## Which thickness of a film with (100) faces gives Hf3Ge2 (P4/mbm) the density of states near the Fermi level we want

The target is a density of states near the Fermi level of 1.22 states/eV per atom for Hf3Ge2 (P4/mbm), within 0.03 states/eV per atom. I varied the thickness of a film with (100) faces and calculated each setting with r2SCAN in the unnamed plane-wave code. I took structures that had already been relaxed with PBEsol. I can only run it at 3.5, 7.1, 10.6 and 14.2 Å.

I started at 10.6 Å. That gives 0.75 states/eV per atom. The result falls short of the target. One run can't tell me which way to move, so I tried 14.2 Å as well. It came out at 0.68 states/eV per atom. The result moved away from the target. The next run, at 7.1 Å on the other side, gives 1.00 states/eV per atom. Still short of the target, though in the right direction. At 3.5 Å the result is 1.22 states/eV per atom. That is within the tolerance, so the search stops here.

Here are all the runs, in the order I made them.

| thickness (Å) | DOS within 0.2 eV of the Fermi level (states/eV per atom) |
|---|---|
| 10.6 | 0.75 |
| 14.2 | 0.68 |
| 7.1 | 1.00 |
| 3.5 | 1.22 |